Aim: find the pressure at which GeSn2 (P-3m1) has a density of 5.93 g/cm³, within 0.02 g/cm³. Method: PET-OMAD-S, run in UPET. Calculations are limited to 0, 1.5, 3 and 4.5 GPa.

At 0 GPa, the first calculation gives 5.60 g/cm³. 1.5 GPa is tried next because the value so far is too low and pressure raises the density. The result is 5.78 g/cm³. A straight line through the two latest points meets the target at roughly 2.7 GPa. Next is 3 GPa, the nearest available, giving 5.94 g/cm³. That is within the tolerance, so the search ends here.